Finding the biaxial strain in the (100) plane that gives MgZn2O3 (I-4m2) a chosen volume per atom

The aim is to find the biaxial strain in the (100) plane at which MgZn2O3 (I-4m2) has a volume per atom of 11.87 Å³, within 0.01 Å³. The runs use rigid-ion Morse in LAMMPS. The possible settings are -0.5, 0, +0.5 and +1 %. Values between them were not calculated.

The first run, at 0 %, gives 11.81 Å³. The last result was too low. In general, stretching a crystal usually gives it more volume. This led to +1 % as the next setting, with a result of 11.93 Å³.

A straight line through the last two runs reaches the target at about +0.50 %. The nearest available setting is +0.5 %. It gives 11.87 Å³. The result lies within the tolerance. No further runs were needed.

The runs are collected in the table below. They are listed in the order in which they were carried out.

| strain (%) | volume per atom (Å³) |
|---|---|
| 0 | 11.81 |
| 1 | 11.93 |
| 0.5 | 11.87 |